# Adjusting the share of Sn replaced by Ca to reach a required Young's modulus of SnTe (rock salt)

The aim is to find the share of Sn replaced by Ca that brings the Young's modulus of SnTe (rock salt) to 56.1 GPa, with a tolerance of 0.7 GPa. Runs were done with PET-MAD-S 1.6 in UPET 0.3.1. Only a fixed set of settings can be used for the runs, namely 0, 25, 50, 75 and 100 %.

A first calculation was made at 75 %, giving 65.0 GPa.

This is too high, and from one run the direction to go is not known, so a second run is made at 50 %. It gives 61.5 GPa.

A linear estimate from the last two runs puts the target at about 11 %. The closest setting available, 0 %, was used and gives 51.2 GPa.

A straight line through the last two runs reaches the target at about 24 %. The nearest available setting is 25 %, which gives 56.1 GPa.

This falls within the tolerance, so the search is complete after four runs.